We look for a crystal among 16 crystals that contain aluminium with a minimum direct gap of 5.602 eV, to within 0.200 eV. Each candidate is calculated separately, using PBE+D3(BJ) in GPAW 26.7.0. The table below lists the volume per atom of every candidate, as known from earlier calculations.

| candidate | structure | volume per atom (Å³) |
|---|---|---|
| Al4SbAsP2 | Pmm2 | 22.86 |
| MgAl2H8 | P-3m1 | 11.98 |
| Al2SeS | P-3m1 | 22.94 |
| Zn2Al2S5 | P-3m1 | 17.04 |
| AlOF | Pmmn | 10.04 |
| AlN | wurtzite | 10.49 |
| AlIn2As3 | I-4m2 | 26.33 |
| LiAlI4 | P-4m2 | 33.25 |
| AlCuF4 | Cmmm | 12.25 |
| Al4GaAs5 | Imm2 | 22.89 |
| AlCuSe2 | I-42d | 21.48 |
| Al2SeS | Cm | 23.00 |
| ScAlCl6 | R3 | 23.89 |
| AlBSbAs | R3m | 20.47 |
| Al2GaP3 | P3m1 | 20.43 |
| AlCuBr4 | Cmmm | 24.61 |

To choose the next candidate, the workflow relies on earlier results for crystals that contain aluminium: in these, a larger volume per atom mostly comes with a smaller minimum direct gap. The search begins with Al2GaP3, whose minimum direct gap is 2.159 eV. Since the value is too low, we pick AlOF, whose volume per atom is smaller at 10.04 Å³. The calculation gives 5.579 eV. That settles it after two runs: this crystal is the one we were looking for.